## Matching a desired maximum zone-centre phonon frequency without LO shift within crystals of space group P-42m

The question is which of 8 crystals of space group P-42m has a maximum zone-centre phonon frequency without LO shift of 470.72 cm⁻¹, within 20.00 cm⁻¹. Candidates were calculated one after another with r2SCAN using the unnamed code.

Values of the volume per atom, obtained in earlier calculations, are available for all candidates and are listed below.

| candidate | volume per atom (Å³) |
|---|---|
| HfGe3O8 | 10.10 |
| Zr3HfO8 | 11.25 |
| Si6GeSn | 22.07 |
| TaCuAg2Te4 | 30.89 |
| LiTaCu2Te4 | 29.20 |
| LiTaCu2S4 | 22.82 |
| LiTaCu2Se4 | 25.01 |
| Cu2ZnSnS4 | 19.81 |

Earlier results for crystals of space group P-42m show that those with a larger volume per atom mostly have a lower maximum zone-centre phonon frequency without LO shift. This relation was used to guide the choice of candidates.

A value of 434.25 cm⁻¹ was obtained for the first candidate, LiTaCu2S4. Too low a result led to the choice of a crystal with a smaller volume per atom, namely Si6GeSn (22.07 Å³), which yielded 474.23 cm⁻¹. This crystal is thus the one that was looked for, and no further candidates were calculated.